The question here is at which pressure the lattice parameter a of CsPt2Se3 (R-3m) reaches 7.37 Å, to within 0.01 Å. We answer it with PET-MAD-S 1.6 calculations in UPET. The set of possible runs is fixed: 0, 2, 4 and 6 GPa.

A first calculation at 0 GPa yields 7.48 Å.
The value so far is too high. Since pressure usually shortens the lattice parameters, the next run moves to 2 GPa, which gives 7.37 Å.
This meets the target of 7.37 Å within the tolerance, so no further runs are needed.